The question is which of 10 crystals that contain manganese has a maximum zone-centre phonon frequency without LO shift of 510.7 cm⁻¹, within 1.0 cm⁻¹. The maximum zone-centre phonon frequency without LO shift is calculated with PET-OMat-S in UPET 0.3.1, one candidate at a time.

Earlier calculations give the volume per atom of each candidate, listed in the table below.

```
candidate           volume per atom (Å³)
Mn4FeNi5 (P4/mmm)                 12.089
MnNiRhSi (F-43m)                  12.538
MnNiAgGe (F-43m)                  14.518
MnCuSe2 (P3m1)                    22.429
MnZnPI (P3m1)                     22.623
Mn3Fe3Ni4 (P4/mmm)                11.151
Mn3Pd (P-6m2)                     12.284
MgMnO2 (R-3m)                     10.561
MnCoNi3Pt3 (Pmm2)                 13.054
VMnSbAs (P3m1)                    18.101
```

Among crystals that contain manganese, a larger volume per atom mostly goes with a lower maximum zone-centre phonon frequency without LO shift, according to earlier results. The search uses this trend to pick the next candidate.

1. Calculation starts with VMnSbAs, whose maximum zone-centre phonon frequency without LO shift comes out at 239.1 cm⁻¹.
2. A value that is too low calls for a smaller volume per atom, so MgMnO2, whose volume per atom is 10.561 Å³, is calculated next, giving 510.3 cm⁻¹.

This is the crystal that matches 510.7 cm⁻¹, found after two runs.